The question here is at which biaxial strain in the (001) plane the density of LaAl2BiO6 (I-42m) reaches 7.25 g/cm³, within 0.02 g/cm³. We answer it with PBE calculations in Quantum ESPRESSO. The available settings for this search are 0, +1.2, +2.4 and +3.6 %, so the answer has to be taken from these alone.

At +1.2 %, the starting point, the result is 7.35 g/cm³. Because stretching a crystal usually lowers its density, a result that is too high tells us which side of the range to try next. We therefore choose +3.6 % and obtain 7.14 g/cm³.

Drawing a straight line through the two most recent points gives roughly +2.3 % for the target. The closest setting we can use is +2.4 %, and it yields 7.25 g/cm³. This is within the tolerance of the target, so the search ends here.